In this example, the question is at which biaxial strain in the (0001) plane the volume per atom of ZnS (P6_3mc) reaches 20.9 Å³, within 0.1 Å³. To answer it, we run calculations with SevenNet-0 in SevenNet. For this question, the allowed settings are 0, +1.2, +2.4 and +3.6 %. A run at any other setting is not possible.

To begin, a run at 0 % yields 20.3 Å³. So far the value is too low. Since stretching a crystal usually gives it more volume, the next setting should lie on the side this points to, so we try +2.4 %. It gives 20.9 Å³. This result is close enough to the target of 20.9 Å³, and the search stops here after two runs.